The aim was a uniaxial stress of -0.731 GPa for Ga4InAs5 (R3m), within 0.100 GPa, by adjusting the strain along [1-100] under uniaxial stress. All runs were PET-OMat-S calculations in UPET 0.3.1. We can run at -1.6, -0.8, +0.8 and +1.6 %, but not at anything in between or beyond those.

To begin with I did a run at +1.6 % and got 1.383 GPa.

So far the value had come out too high. As more stretching needs more tensile stress, the sensible next step was +0.8 %, and that run gave 0.699 GPa.

A linear estimate from the last two points puts the target at roughly -0.87 %, so the next run was at -0.8 %, the closest available setting, giving -0.669 GPa.

That falls within the tolerance, so no further runs were needed.